I want to find the strain along [1-100] under uniaxial stress at which WMoS4 (R3m) has a density of 6.463 g/cm³, within 0.010 g/cm³. For this, I run PBE+D3(BJ) calculations in VASP. My calculations are restricted to the settings -1.5, 0, +1.5 and +3 %, so I cannot evaluate any value in between.

Run 1 is at 0 %. It gives 6.539 g/cm³. So far the value is too high. It is known that stretching a crystal usually lowers its density. I therefore choose +3 % as the next setting and obtain 6.429 g/cm³. From a straight line through the last two results, I expect the target near +2.1 %. At +1.5 %, the nearest setting I can use, the result is 6.483 g/cm³. The search ends without a match. Neighbouring settings +1.5 % and +3 % bracket the target of 6.463 g/cm³, yet both results stay outside the tolerance. I record +1.5 % as the closest, with 6.483 g/cm³, and note that linear interpolation puts the target at about +2.1 %.